### Transverse speed of sound across crystals that contain potassium and the search for a target value

Using rev-vdW-DF2 in CP2K 2026.2, the transverse speed of sound of 9 crystals that contain potassium is calculated one at a time until one comes to 2.006 km/s, within 0.020 km/s. From earlier calculations, the mean nearest-neighbour distance of each candidate is already known. Here they are:

```
candidate,structure,mean nearest-neighbour distance (Å)
KSnP,P6_3mc,2.8573
KF,rock salt,2.6707
K2Sn2SbP,P3m1,3.0124
K2Pb2SbP,P3m1,3.0644
K2CuAsCl6,Fm-3m,2.6789
K3BaSe2Cl,P4/mmm,3.2189
K3BaSe2I,P4/mmm,3.3570
K2CuPCl6,Fm-3m,2.6526
K3BaSe2Br,P4/mmm,3.2782
```

Among crystals that contain potassium, a larger mean nearest-neighbour distance has mostly gone with a lower transverse speed of sound in earlier results. That helped decide which candidate to try.

The first candidate was K2CuAsCl6, with a transverse speed of sound of 2.284 km/s. Too high, so the search moved to a larger mean nearest-neighbour distance. The next candidate, KSnP with 2.8573 Å, gave 2.340 km/s. With KSnP, the result went the wrong way, which shows that the mean nearest-neighbour distance doesn't decide everything. I continued the search. Since the result is above the target, I moved to a larger mean nearest-neighbour distance and took K2Pb2SbP (3.0644 Å), which gave 1.568 km/s. A straight line through the last two results puts the target at a mean nearest-neighbour distance of about 2.9469 Å. Of the candidates left, K2Sn2SbP comes nearest, at 3.0124 Å, and it gave 2.001 km/s. That matches the target of 2.006 km/s within the tolerance, so this is the crystal I was looking for. It took four runs to find it.